For FeNiPd2 (P4/mmm), the question is what biaxial strain in the (001) plane gives a density of 10.203 g/cm³, within 0.010 g/cm³. Runs at different settings were calculated in the unnamed plane-wave code with r2SCAN. Only a fixed set of settings is available for the runs, namely -1, 0, +1 and +2 %.

At -1 %, the first calculation gives 10.318 g/cm³. At this stage the value is too high. Since stretching a crystal usually lowers its density, the search moved to +1 %, and the calculation there gave 10.170 g/cm³. The target lies between the results at -1 % and +1 %, so the next run is at 0 %, between the two. It gives 10.239 g/cm³. The search ends without a match. The results for 0 % and +1 % bracket the target of 10.203 g/cm³, but both are outside the tolerance, and there is no setting between them. The nearest result is 10.170 g/cm³, from +1 %. Drawing a straight line between the two results gives an estimate of about +0.5 % for the target.